Among 9 crystals of space group R32, I want the one whose volume per atom comes to 10.26 Å³ within 0.09 Å³. The volume per atom is calculated with PBE+U in VASP 6.6.1, candidate by candidate.

The candidates with their known mean atomic mass:

| candidate | mean atomic mass (u) |
|---|---|
| Ca7MnIr2O12 | 41.5 |
| BaTiAl2O6 | 33.5 |
| TaMn3B4O12 | 29.0 |
| BaHfAl2O6 | 46.6 |
| YFe3B4O12 | 24.6 |
| BaZrAl2O6 | 37.9 |
| BaV2Sb2O7 | 49.6 |
| Sr6FeCo3O12 | 43.2 |
| Ca6Mn3FeO12 | 29.7 |

Earlier results for crystals of space group R32 show that those with a higher mean atomic mass mostly have a larger volume per atom. I use this to choose the next candidate. For Sr6FeCo3O12, the first candidate, the volume per atom is 12.87 Å³. Too high. I switch to a lower mean atomic mass, choosing BaTiAl2O6 at 33.5 u: 11.08 Å³. Drawing a straight line through the last two points, I expect the target near a mean atomic mass of 29.1 u. I take TaMn3B4O12 (29.0 u) and get 10.50 Å³. The linear estimate from the last two results is a mean atomic mass of roughly 27.1 u. The closest remaining candidate is YFe3B4O12, at 24.6 u. Result: 10.24 Å³. This crystal meets the target of 10.26 Å³, and the search is over.